# Screening of crystals of space group Cm that contain phosphorus for a chosen formation energy

Which of 9 crystals of space group Cm that contain phosphorus has a formation energy of -0.2021 eV/atom, within 0.0100 eV/atom? We calculate formation energy for one candidate at a time, at the PET-OMAD-S+D3(BJ) level with UPET 0.3.1. Below, the candidates are listed with their known mean atomic mass.

| candidate | mean atomic mass (u) |
|---|---|
| In6SbAsP4 | 84.12 |
| GaInAsP | 72.61 |
| Al5InP6 | 36.30 |
| Ga4In2AsP5 | 61.53 |
| Al4Ga2AsP5 | 39.76 |
| GaInSbP | 84.32 |
| AlB5P3N3 | 18.00 |
| Al6SbAsP4 | 40.21 |
| Ga6SbAsP4 | 61.58 |

The choice of candidates relies on a trend from earlier results for crystals of space group Cm that contain phosphorus: a higher mean atomic mass mostly goes with a higher formation energy. We begin with Ga6SbAsP4, obtaining -0.2882 eV/atom. A higher mean atomic mass is needed, and In6SbAsP4 (84.12 u) is calculated next, returning -0.1065 eV/atom. Following a straight line through the last two results points to a mean atomic mass of roughly 72.26 u. The nearest candidate, GaInAsP with 72.61 u, gives -0.1978 eV/atom. This identifies the crystal sought, which concludes the search.